Crystals of space group Fm-3m screened by density of states near the Fermi level

This search looked among 10 crystals of space group Fm-3m for one with a density of states near the Fermi level of 0.289 states/eV per atom, within 0.010 states/eV per atom. Candidates were calculated one after another using PBEsol in SIESTA 5.4.2.

The volume per atom of each candidate was known from earlier calculations and is listed below.

| candidate | volume per atom (Å³) |
|---|---|
| K2MoCl6 | 25.317 |
| Ba2TaRuO6 | 13.101 |
| GaPb3 | 28.314 |
| CdAu3 | 17.808 |
| Ba2TiMoO6 | 12.806 |
| Ba2TiTaO6 | 13.070 |
| InPb3 | 29.786 |
| TlPb3 | 30.504 |
| Rb2NbCl6 | 25.982 |
| Rb2InCuF6 | 15.718 |

Earlier results for crystals of space group Fm-3m showed that those with a larger volume per atom mostly had a higher density of states near the Fermi level. This guided the choice of candidates.

Ba2TiTaO6 was taken as the first candidate. Its density of states near the Fermi level was 0.211 states/eV per atom.

The value fell short of the target, so the search moved to a larger volume per atom, taking Rb2InCuF6 (15.718 Å³). It gave 0.421 states/eV per atom.

From the last two results, a straight line pointed to a volume per atom of about 14.054 Å³. The remaining crystal closest to this was Ba2TaRuO6, with 13.101 Å³. Its result was 0.352 states/eV per atom.

No crystal was found. Over three runs, the computed values, together with the search rule, narrowed the expected volume per atom to the range from 13.070 Å³ to 13.101 Å³. No untried candidate lay in this range. The closest computed value was 0.352 states/eV per atom, for Ba2TaRuO6.